One candidate at a time, the density is calculated with SevenNet-l3i5+D3(BJ) in SevenNet until one of 13 crystals that contain sulfur gives 3.556 g/cm³ within 0.100 g/cm³.

The mean atomic mass is already known for each candidate:

```
candidate,structure,mean atomic mass (u)
MgZn3S4,Pmn2_1,44
Zn2SeS,P-4m2,60
Mo2SeS3,P3m1,61
MgCdS2,I-42d,50
ZrHfS4,C2/m,66
BiSb3S6,R3m,77
CdS,zinc blende,72
H8C9S,P2_1/c,8
Mg7ZnTeSeS6,Cm,40
Ga6TeSe2S3,Cm,67
Bi2SeS2,Pm,112
ZrHfSe3S,Pm,90
ZnCu2SnSeS3,C2,61
```

Earlier results for crystals that contain sulfur show that a higher mean atomic mass mostly goes with a higher density. This guides the choice of the next candidate.

First run on ZrHfSe3S: 6.218 g/cm³. The result is too high. The next candidate is MgZn3S4, with a lower mean atomic mass of 44 u. It gives 3.589 g/cm³. That matches the target within tolerance. The search ends with this crystal.